SiGe (P-3m1): finding the biaxial strain in the (0001) plane that gives the wanted maximum zone-centre phonon frequency without LO shift

We want the maximum zone-centre phonon frequency without LO shift of SiGe (P-3m1) to be 438 cm⁻¹, give or take 4 cm⁻¹. The setting we change is the biaxial strain in the (0001) plane. Each run is a PBE calculation in GPAW. Only a fixed set of settings can be run: 0, +1.5, +3 and +4.5 %.

At 0 %, the first run gives 467 cm⁻¹.

Since the first setting was at the end of the list and gave a value that is too high, the remaining settings all lie on one side. We take +3 %. The result is 429 cm⁻¹.

The target is somewhere between the runs at 0 % and +3 %. We pick +1.5 % from that range. The result is 449 cm⁻¹.

So no setting hits the target. The target, 438 cm⁻¹, falls between the results for +1.5 % and +3 %, two neighbouring settings, but both miss by more than the tolerance. The best we have is +3 %, which gives 429 cm⁻¹. A straight line between the two results would reach the target near +2.3 %.